**The density of MoBi2O6 (Cmce) as a function of pressure**

We search for the pressure that brings the density of MoBi2O6 (Cmce) to 9.091 g/cm³, with a tolerance of 0.040 g/cm³. Each run uses PBEsol in VASP. The calculations can be set up for the following settings and no others: 0, 4, 8 and 12 GPa.

Starting at 0 GPa gives 8.505 g/cm³. So far the result is too low. We know that pressure raises the density. This points to 4 GPa as the next setting, which gives 8.817 g/cm³. A straight line through the last two runs reaches the target at about 7.5 GPa. The nearest available setting is 8 GPa, which gives 9.105 g/cm³. This falls within the tolerance. The search is complete after three runs.